The objective is to find, among 10 crystals with the zinc-blende structure, a crystal whose band gap is 0.605 eV within 0.060 eV. Each candidate is calculated separately with PW91 in Quantum ESPRESSO. The geometries were taken from an earlier relaxation with PBEsol.

Each candidate is listed below together with its known mean atomic mass.

```
candidate	mean atomic mass (u)
InP	72.90
AlAs	50.95
TaAs	127.94
SiGe	50.36
ZnSe	72.18
GaN	41.87
InAs	94.87
MoN	54.98
GaSb	95.74
HgS	116.33
```

Previous results for crystals with the zinc-blende structure suggest that a higher mean atomic mass is mostly accompanied by a smaller band gap. The next candidate is chosen on this basis.

The search begins with TaAs. Its band gap is calculated as 0.000 eV. With the result too low, a candidate with a lower mean atomic mass is selected, namely GaSb at 95.74 u. It yields 0.000 eV. To raise the result, the next crystal has a lower mean atomic mass: ZnSe, at 72.18 u. Its calculation gives 1.332 eV. The linear estimate based on the last two results corresponds to a mean atomic mass of approximately 85.04 u. The next candidate is therefore InAs, with 94.87 u, which gives 0.000 eV. Since the result falls short of the target, the next candidate should have a lower mean atomic mass. This is InP (72.90 u), which gives 0.618 eV. This is the crystal that was sought, and the search ends.